Which biaxial strain in the (0001) plane puts the density of BaRuO3 (P6_3/mmc) at 6.983 g/cm³, within 0.020 g/cm³? Calculations with PBEsol in VASP 6.6.1 settle it. Runs are only available at -1.5, 0, +1.5 and +3 %.

A first run at −1.5 % gives 7.293 g/cm³.

The value is too high, and since stretching a crystal usually lowers its density, the next run uses 0 %. It gives 7.143 g/cm³.

Drawing a straight line through the last two results gives about +1.6 %. At +1.5 %, the closest setting, the result is 6.995 g/cm³.

This is within the tolerance, and the search is done.